Calculations with LDA in SIESTA 5.4.2 were run to find the pressure that brings the mean nearest-neighbour distance of TaVS5 (I4mm) to 2.1703 Å, within 0.0020 Å. Runs are restricted to 0, 1, 2 and 3 GPa, and no intermediate settings can be computed.

The search begins at 0 GPa, which gives 2.1932 Å. Because pressure usually brings the atoms closer together, a value that is too high calls for a move toward 1 GPa. The run there gives 2.1815 Å. According to a straight line through the last two runs, about 2.0 GPa should meet the target. The run at 2 GPa, the closest setting, gives 2.1703 Å. This lies within the tolerance, and the search ends here.